Calculations with r2SCAN in the unnamed plane-wave code were used to find the strain along [100] under uniaxial stress at which Cr2Al (I4/mmm) attains a uniaxial stress of 3.3 GPa, within 0.6 GPa. The settings available for the runs are limited to -2, -1, +1 and +2 %.

A first run was made at −2 % and gave −6.7 GPa.

The result up to this point was too low. This, together with the fact that more stretching needs more tensile stress, led to +1 % being calculated next, and 3.0 GPa was obtained.

With this, the target was reached to within the tolerance after two runs in total.